### Thickness of a film with (110) faces and the minimum direct gap of ScAlN2 (P4/mmm)

Calculations with LDA in Quantum ESPRESSO 7.5 are used to identify the thickness of a film with (110) faces that brings the minimum direct gap of ScAlN2 (P4/mmm) to 1.30 eV, within 0.01 eV. Calculations can be performed only at the following settings: 6.4, 8.5, 10.7 and 12.8 Å.

An initial calculation at 12.8 Å yields 1.11 eV. At the limit of the range the value obtained was lower than required. The search therefore moves inward to 8.5 Å, for which the calculation gives 1.22 eV.

Although the previous step moved toward the target, it fell short. The search continues further at 6.4 Å, which yields 1.30 eV. This value lies within the tolerance, and the search concludes.

The table that follows lists each run in the order in which it was made.

```
thickness (Å)  minimum direct gap (eV)
12.8                              1.11
8.5                               1.22
6.4                               1.30
```